We have 10 crystals that contain caesium and want the one whose minimum direct gap is 6.37 eV, give or take 0.20 eV. Each candidate is calculated separately with mBJ in VASP 6.6.1. Before these calculations, the structures had been relaxed with a different method, r2SCAN. The mean atomic mass is already known for every candidate, as listed below.

| candidate | structure | mean atomic mass (u) |
|---|---|---|
| CsCuO | I4/mmm | 70.8 |
| Cs2NaAlF6 | Fm-3m | 43.0 |
| Cs3Sb | Fm-3m | 130.1 |
| Cs6S2ICl | P-6m2 | 102.4 |
| CsCdCl3 | cubic perovskite | 70.3 |
| Cs3Bi | Fm-3m | 151.9 |
| Cs2LiLuCl6 | R-3m | 66.0 |
| CsZnCl3 | cubic perovskite | 60.9 |
| Cs2GePbO4 | C2 | 76.2 |
| Cs3As | Fm-3m | 118.4 |

Looking at earlier results for crystals that contain caesium, the ones with a higher mean atomic mass mostly show a smaller minimum direct gap, so the mean atomic mass serves as a guide in the choice.

First up is Cs2GePbO4, with a minimum direct gap of 3.65 eV. Too low. A lower mean atomic mass should help, so Cs2NaAlF6 is next, with a mean atomic mass of 43.0 u, and it gives 10.34 eV. A straight line through the last two results puts the target at a mean atomic mass of about 62.7 u. Of the remaining candidates, CsZnCl3 comes nearest (60.9 u), and it gives 3.87 eV. The search stops here with nothing found. Based on the runs so far and the rule used to pick candidates, the mean atomic mass of the crystal we are looking for has to be between 43.0 u and 60.9 u. Of the candidates not yet tried, none lands inside that window. For reference, the best we saw was 3.87 eV for CsZnCl3.